Identifying a crystal with the required elastic constant C44 among crystals of space group P4/mmm that contain palladium

The aim is to identify which of 11 crystals of space group P4/mmm that contain palladium has an elastic constant C44 of 88.28 GPa, within 0.70 GPa. The elastic constant C44 is calculated for one candidate at a time, using EAM in LAMMPS.

The mean nearest-neighbour distance of each candidate is known from earlier calculations and is listed below.

| candidate | mean nearest-neighbour distance (Å) |
|---|---|
| Ni2PdPt | 2.596 |
| NiAu2Pd | 2.702 |
| Ni3Pd | 2.506 |
| Fe9CoPd2 | 2.491 |
| Fe2CoNi4Pd | 2.516 |
| NiPd | 2.633 |
| FeNiPd2 | 2.641 |
| FePd3 | 2.657 |
| FeCoPd2 | 2.645 |
| FeCo2Pd | 2.595 |
| Fe2Pd9Pt | 2.704 |

Earlier results for crystals of space group P4/mmm that contain palladium show that those with a larger mean nearest-neighbour distance mostly have a lower elastic constant C44. This relation is used to guide the choice of candidates.

The search begins with NiAu2Pd. Its elastic constant C44 is calculated to be 62.46 GPa.

Since the result falls short of the target, the next candidate should have a smaller mean nearest-neighbour distance. Ni3Pd, at 2.506 Å, is selected and yields 87.89 GPa.

This crystal is therefore the one sought, and the search ends after two runs.